Calculations with PBEsol in VASP are used to find the pressure at which ZrTiO4 (I4_1md) has a minimum direct gap of 2.56 eV, to within 0.01 eV. Calculations are available for 0, 3, 6, 9 and 12 GPa only.

The search is started at 0 GPa, which gives 2.51 eV. The first run was made at the extreme setting and gave a value that is too low, so only settings on one side remain. The next run, at 3 GPa, gives 2.54 eV. A linear estimate from the last two runs places the target at about 5.0 GPa, so the nearest available setting, 6 GPa, is used. It gives 2.56 eV. The target of 2.56 eV is met within the tolerance, and the search is stopped.